At what pressure does the mean nearest-neighbour distance of TaV2 (cubic Laves) come to 2.613 Å, within 0.001 Å? To find out, we ran PBEsol calculations in the unnamed code at several settings. Because runs can only be done at 0, 2, 4 and 6 GPa, the question has to be settled at one of these settings.

The search begins at 0 GPa, where the value is 2.636 Å. Our current value is too high. Physics points the way here: pressure usually brings the atoms closer together. Following that, we moved to 4 GPa and obtained 2.620 Å. Fitting a straight line through the two most recent results gives about 5.8 GPa, and the nearest setting, 6 GPa, yields 2.613 Å. The result is within the tolerance, which completes the search after three runs.

Below, each run mentioned in the text appears once, in the same order as it was made.

```
pressure (GPa)  mean nearest-neighbour distance (Å)
0                                             2.636
4                                             2.620
6                                             2.613
```